We seek, among 9 crystals of space group Ccc2 that contain oxygen, a crystal whose lattice parameter a equals 8.532 Å to within 0.020 Å, calculating the lattice parameter a of each candidate in turn with VASP using PBE+U.

The mean atomic mass of every candidate is already known and is listed in the following table.

| candidate | mean atomic mass (u) |
|---|---|
| MgCoBO4 | 22.58 |
| MgCrBO4 | 21.59 |
| CaCrBO4 | 23.84 |
| SrCrBO4 | 30.63 |
| FeHgBO4 | 47.32 |
| MnAlBO4 | 22.39 |
| CaMnCO4 | 24.43 |
| CaNiBO4 | 24.80 |
| MgMnBO4 | 22.01 |

Earlier results for crystals of space group Ccc2 that contain oxygen show that those with a higher mean atomic mass mostly have a larger lattice parameter a, and this trend guided the choice of candidates.

MnAlBO4 is taken as the first candidate and yields 8.080 Å.

As the result falls short of the target, the search turns to a crystal with a higher mean atomic mass, namely SrCrBO4 (30.63 u), and obtains 8.823 Å.

A straight line through the last two points indicates a mean atomic mass of about 27.40 u, and CaNiBO4, whose mean atomic mass of 24.80 u is the nearest among the rest, returns 8.523 Å.

After three runs, CaNiBO4 is found to meet the target, with 8.523 Å.